We look for the strain along [0001] under uniaxial stress at which Bi2TeSe2 (R-3m) has a volume per atom of 31.600 Å³ (to within 0.040 Å³), using rev-vdW-DF2 in Quantum ESPRESSO 7.5. Runs can be performed at 0, +1.2, +2.4 and +3.6 %, but not at any intermediate setting.

Starting at 0 %, we obtain 30.892 Å³. So far the value is too low. We know that stretching a crystal usually gives it more volume, so the search continues with +2.4 % and obtains 31.356 Å³.

By a linear estimate the target lies near +3.7 %. The nearest setting we can use is +3.6 %, which gives 31.605 Å³. This matches the target of 31.600 Å³ within the tolerance, so the search ends.